### BaTiSi3O9 (P-6c2): biaxial strain in the (10-10) plane required for a target in-plane stress

We seek the biaxial strain in the (10-10) plane at which the in-plane stress of BaTiSi3O9 (P-6c2) reaches 2.402 GPa within 0.200 GPa, using calculations with r2SCAN in VASP. Calculations are available only at -1, -0.5, +0.5 and +1 %.

The first run, at -0.5 %, gives -1.168 GPa. Because more stretching needs more tensile stress, a value that is too low calls for +1 %. This gives 2.310 GPa. The target of 2.402 GPa is thus met within tolerance, after two runs.